Which of 11 crystals of space group P6_3/mmc has a density of 5.313 g/cm³, within 0.300 g/cm³? To find out, we calculate the density for one candidate after another with r2SCAN in the unnamed plane-wave code.

Each candidate's mean atomic mass is known in advance, as shown in the following table.

| candidate | mean atomic mass (u) |
|---|---|
| BaAgP | 92 |
| TiAl3 | 32 |
| CuScO2 | 35 |
| AlAuS2 | 72 |
| Nb4SiC3 | 54 |
| Ta4SiC3 | 98 |
| V4SiC3 | 33 |
| ZnSiPb | 100 |
| Ti2SiN | 34 |
| Hf3C2 | 112 |
| BaO | 77 |

Since earlier results for crystals of space group P6_3/mmc show that those with a higher mean atomic mass mostly have a higher density, we let the mean atomic mass guide which candidate comes next.

The search begins with BaAgP, at 5.841 g/cm³. That is too high, so a crystal with a lower mean atomic mass is next: BaO, whose mean atomic mass is 77 u. It gives 5.118 g/cm³. That matches the target of 5.313 g/cm³ closely enough, and this crystal is the one the search was after.